**Which biaxial strain in the (001) plane gives In4SbPN2 (Cm) the right volume per atom**

We want to find the biaxial strain in the (001) plane at which In4SbPN2 (Cm) has a volume per atom of 21.994 Å³, give or take 0.020 Å³. To get there, we run LDA in SIESTA. We can only run it at -1, 0, +1 and +2 %, so those are the settings to pick from.

We start at -1 % and get 21.488 Å³. So far the result is too low. The physics helps here: stretching a crystal usually gives it more volume. Following that, we pick +1 %, which comes out at 21.802 Å³. From a straight line through the last two runs, the target should be around +2.2 %. We run at +2 %, the nearest available setting, and get 21.985 Å³. So we're within the tolerance, and that ends the search.